Which of 9 crystals that contain hafnium has a Debye temperature of 615 K, within 10 K? The Debye temperature is calculated with MACE-MPA-0 in MACE 0.3.16, one candidate at a time. From earlier calculations, the volume per atom is available for every candidate. These values are tabulated below.

| candidate | structure | volume per atom (Å³) |
|---|---|---|
| ZrHf2TaN4 | P3m1 | 11.5 |
| BaSrHfTiO6 | Pmmm | 13.6 |
| HfSi2GeO8 | P1 | 10.2 |
| HfTi3Se8 | C2/m | 22.9 |
| MgHfAl2O6 | P-3m1 | 10.7 |
| Zr4HfN5 | I4/m | 12.1 |
| HfTiWC | P-6m2 | 15.0 |
| Ba2Hf2S5O | I4/mmm | 23.0 |
| Hf3Ta3Al2C4 | P3m1 | 14.2 |

In earlier results for crystals that contain hafnium, the Debye temperature is mostly lower where the volume per atom is larger. This was taken as a guide for the search among crystals that contain hafnium. The search begins with HfTiWC, which gives 302 K. Below target, hence a candidate with a smaller volume per atom: HfSi2GeO8 (volume per atom 10.2 Å³) gives 638 K. A straight line through the last two results puts the target at a volume per atom of about 10.5 Å³. Of those left, MgHfAl2O6 comes nearest (10.7 Å³) and gives 510 K. Search closed without a match. From the results so far and the rule used to guide the search, the wanted crystal is expected to have a volume per atom between 10.2 Å³ and 10.7 Å³, but none of the untried candidates falls in that range. The closest result was obtained for HfSi2GeO8, at 638 K. Runs made: three runs.